### Which of the crystals that contain molybdenum has the wanted minimum direct gap

Which crystal, of 12 crystals that contain molybdenum, reaches a minimum direct gap of 1.31 eV, within 0.03 eV? Candidates are calculated singly with MS2 in VASP. The structures used here are rev-vdW-DF2 relaxations.

Known mean atomic mass of the candidates:

```
candidate    structure  mean atomic mass (u)
W2Mo2Te5Se3       P3m1                119.54
MoSe2         P6_3/mmc                 84.63
Mo4Te3Se5           Pm                 96.79
WMoS4            P-6m2                 68.01
WMoTe3Se          P3m1                123.59
WMoSeS3           P3m1                 75.82
MoTeSe          P6_3mc                100.84
MoS2          P6_3/mmc                 53.36
WMoTe4           P-6m2                131.70
WMoTe3S         Pmc2_1                115.77
MoTe2         P6_3/mmc                117.05
WMoSe4           P-6m2                 99.28
```

In earlier results for crystals that contain molybdenum, mean atomic mass and minimum direct gap mostly move in opposite directions. A candidate with a higher mean atomic mass is therefore expected to have a smaller minimum direct gap.

Starting with WMoSeS3 gives 1.65 eV.

Above the target. WMoSe4 has a higher mean atomic mass, 99.28 u, and gives 1.29 eV.

This crystal meets the target of 1.31 eV, and the search ends after two runs.